Target ionisation energy across films that contain oxygen

This search looks for an ionisation energy of 3.85 eV, within 0.20 eV, among 13 films that contain oxygen, calculating one candidate at a time with PBE in VASP. The mean nearest-neighbour distance of every candidate is known from earlier calculations:

```
candidate	crystal structure	film	mean nearest-neighbour distance (Å)
ScGaO3(11-20)	R-3	7.8 Å	1.95
YTaO4(010)	P2/c	16.6 Å	1.98
MgZnO2(100)	Pmn2_1	9.9 Å	1.95
SrCuO2(001)	Cmcm	8.0 Å	2.04
SnCO4(100)	I-4	7.3 Å	1.50
Zn3SO2(100)	Imm2	7.0 Å	1.99
SrO(001)	rock salt	10.4 Å	2.52
Si2Ge3O10(001)	–	7 Å, Si at the surface	1.77
Ta2O5(010)	Pmmn	6.6 Å	1.94
Li3Zn2SbO6(010)	C2/m	4.6 Å	1.97
SiO2(001)	P4_12_12	10.7 Å	1.60
LaLuO3(11-20)	P3m1	7.5 Å	2.18
Cs3Na6B3Se2O7(100)	–	9 Å, Se at the surface	1.99
```

In earlier results for films that contain oxygen, those with a larger mean nearest-neighbour distance mostly have a lower ionisation energy. The choice of candidate follows this trend.

1. The first run, on Li3Zn2SbO6(010), yields 5.45 eV.
2. The value exceeds the target, which points to a larger mean nearest-neighbour distance. SrCuO2(001), with 2.04 Å, gives 3.93 eV.

The search ends here. This crystal meets the target of 3.85 eV.